**Search among crystals of space group Cc for a set volume per atom**

The task is to find a volume per atom of 26.47 Å³, within 0.50 Å³, among 14 crystals of space group Cc. Candidates are calculated one at a time using MACE-MPA-0+D3(BJ) in MACE 0.3.16. The mean atomic masses of the candidates, known in advance, are:

| candidate | mean atomic mass (u) |
|---|---|
| ZrSiN2O | 33 |
| Ga3SbAs2 | 80 |
| SnSeS | 77 |
| ZnSnAsP | 72 |
| AlIn2P3 | 58 |
| InCuSeS | 72 |
| In3AsP2 | 80 |
| Al3InAs4 | 62 |
| AlIn2Sb3 | 104 |
| Ga2S3 | 47 |
| MgZnSiGeO6 | 29 |
| GaAl3As4 | 56 |
| In2S3 | 65 |
| Al3SbP2 | 44 |

The choice is guided by earlier results for crystals of space group Cc: where the mean atomic mass is higher, the volume per atom is mostly larger as well.

1. The first result, for Ga2S3, is 21.73 Å³.
2. Since the value is below the target, we turn to In2S3, with a higher mean atomic mass of 65 u. It returns 25.00 Å³.
3. Too low. The next choice is ZnSnAsP, whose mean atomic mass of 72 u is higher, and its result is 23.85 Å³.
4. Against the rule of thumb, ZnSnAsP took the value further from the target. The mean atomic mass alone does not decide the outcome, and we go on. To raise the value, the next candidate has a higher mean atomic mass. This is In3AsP2 at 80 u, giving 26.75 Å³.

That meets the target of 26.47 Å³ within the tolerance. The search ends here, after four runs.